Among 8 crystals that contain ruthenium, one with a volume per atom of 13.89 Å³, within 0.10 Å³, is sought. Candidates are calculated one at a time with PET-OMat-S in UPET.

The mean atomic mass of each candidate is already known:

```
candidate	structure	mean atomic mass (u)
Co2Ni3PdRu2	Pmm2	75.3
TaRuCN	P-6	77.0
TaRu2	cubic Laves	127.7
CoIrRu	P3m1	117.4
Ru4SiGe	P-6	84.2
Ti2RuC2N	P-3m1	39.1
VIr2RuO8	Cmm2	55.4
La2CoRuO6	P2_1/c	53.4
```

Among crystals that contain ruthenium, a higher mean atomic mass mostly goes with a larger volume per atom, according to earlier results. The choice of candidate follows this.

TaRuCN comes first. Its volume per atom is 11.28 Å³.

That lies below the target. Choosing a higher mean atomic mass leads to TaRu2, at 127.7 u, which gives 15.60 Å³.

By a straight line through the last two results, the target lies at a mean atomic mass of roughly 107.6 u. Next is CoIrRu (117.4 u), with a result of 13.20 Å³.

After three runs, the search ends without a match. The results and the search rule point to a mean atomic mass between 117.4 u and 127.7 u, and none of the remaining untried candidates lies in that range. The closest was CoIrRu, with 13.20 Å³.